# Finding the pressure at which Hf3GeO8 (Pmm2) reaches a target lattice parameter c

The lattice parameter c of Hf3GeO8 (Pmm2) depends on the pressure. Using PBEsol in VASP, we search for the setting that brings it to 5.17 Å, within 0.01 Å. The setup permits calculations at 0, 3, 6 and 12 GPa, and no other values can be chosen.

Starting at 0 GPa, the value comes out as 5.25 Å. It is known that pressure usually shortens the lattice parameters. With the present value too high, the search therefore continues with 3 GPa, and the result is 5.20 Å. The last two runs suggest, by a linear estimate, a setting of about 4.8 GPa. The closest one available is 6 GPa, and it yields 5.17 Å. This agrees with the target of 5.17 Å within the tolerance, which concludes the search after three runs.